This entry searches for the pressure at which Ir (fcc) has a density of 22.726 g/cm³, within 0.010 g/cm³. All runs use MEAM in LAMMPS. Runs are available only at 0, 1.5, 3 and 4.5 GPa.

The search starts at 4.5 GPa. The result is 22.815 g/cm³. Current value: too high. It is known that pressure raises the density. That points to 3 GPa, which gives 22.727 g/cm³. This is within the tolerance. The search ends.